Worked exercise: searching crystals of space group Cm for a given band gap

Exercise: search 11 crystals of space group Cm for a band gap of 0.693 eV. The tolerance is 0.100 eV. We calculate one candidate at a time with PBEsol in Quantum ESPRESSO 7.5. The following table lists the mean atomic mass of each candidate, which is known beforehand.

| candidate | mean atomic mass (u) |
|---|---|
| Si3GeSn2 | 65.7 |
| Al3BN4 | 18.5 |
| YSc2InO6 | 39.0 |
| Na4VInO6 | 29.5 |
| MgZnSi2O6 | 24.2 |
| In4SbAs2N | 93.1 |
| Al2In3N5 | 46.8 |
| Sc3AlBN5 | 24.3 |
| CdHg3Te4 | 153.1 |
| Li3AlGa2S5O | 30.3 |
| La2Al6AuPt | 83.2 |

Earlier results give us a guide for crystals of space group Cm. In them, the mean atomic mass and the band gap mostly move in opposite directions. So a higher mean atomic mass points to a smaller band gap.

The search begins with Al3BN4, which gives 3.834 eV. We are above the target. We therefore move to a higher mean atomic mass. The candidate In4SbAs2N has 93.1 u and gives 0.000 eV. From the last two points, a straight line predicts a mean atomic mass of roughly 79.6 u. The nearest remaining crystal is La2Al6AuPt, with 83.2 u. It yields 0.000 eV. Too low. Next comes Si3GeSn2, with a lower mean atomic mass of 65.7 u. It yields 0.000 eV. The last result lies below the target. We pick Al2In3N5, since its mean atomic mass of 46.8 u is lower. Its result is 0.669 eV. That is close enough to 0.693 eV. This crystal is our answer.